At which biaxial strain in its plane does the maximum zone-centre phonon frequency without LO shift of ZnCl2 (single layer) reach 258.54 cm⁻¹, within 0.70 cm⁻¹? Calculations with PET-OMAD-S in UPET answer this. The choice of setting is restricted to -0.75, 0, +0.75 and +1.5 %.

The first run, at 0 %, gives 267.56 cm⁻¹. Since the result is too high and the direction is not yet known, a second run at -0.75 % follows, giving 272.31 cm⁻¹. A straight line through the last two runs reaches the target at about +1.42 %. The nearest available setting, +1.5 %, gives 258.77 cm⁻¹. This meets the target within the tolerance, and no further runs are needed.

The runs are given below in the sequence in which they were performed.

```
strain (%)  max. phonon at Γ, no LO shift (cm⁻¹)
0                                         267.56
-0.75                                     272.31
1.5                                       258.77
```